A mean nearest-neighbour distance of 2.399 Å, within 0.020 Å, is sought among 9 crystals with the rock-salt structure. For this purpose, the candidates are calculated individually with SIESTA at the RPBE level. Known values of the mean atomic mass are collected for every candidate in the table below.

| candidate | mean atomic mass (u) |
|---|---|
| LaN | 76.5 |
| YN | 51.5 |
| ScN | 29.5 |
| HfAs | 126.7 |
| NiSi | 43.4 |
| VN | 32.5 |
| ZnO | 40.7 |
| AlN | 20.5 |
| ZrN | 52.6 |

In earlier results for crystals with the rock-salt structure, the mean atomic mass and the mean nearest-neighbour distance mostly increase together. This relation, limited to crystals with the rock-salt structure, served as a guide in the search.

1. The calculation for LaN, chosen as the first candidate, gives 2.680 Å.
2. This result is too high, so a crystal with a lower mean atomic mass is taken next: NiSi, with a mean atomic mass of 43.4 u. It gives 2.397 Å.

This is within the tolerance of the target, 2.399 Å, and this crystal is therefore identified as the one sought. The search ended after two runs.